Goal: a transverse strain of −0.7 % (tolerance 0.1 %) for Mg2Zn3O5 (I-4m2), by adjusting the strain along [001] under uniaxial stress. Method: rigid-ion Morse in LAMMPS. Only the settings -1.5, -0.75, +0.75 and +1.5 % are open to me for calculations.

The first run, at −0.75 %, gave 0.3 %.

The last value was too high. Because a crystal that is stretched in one direction usually shrinks across it, I chose +0.75 % for the next run, and it gave −0.3 %.

The linear estimate from the two latest runs is +1.75 %. Taking the nearest setting, +1.5 %, I obtained −0.7 %.

The result lies within the tolerance of the target, so no further runs are needed.

I summarize the runs in the table that follows, keeping the order in which they were run.

| strain (%) | transverse strain (%) |
|---|---|
| −0.75 | 0.3 |
| 0.75 | −0.3 |
| 1.5 | −0.7 |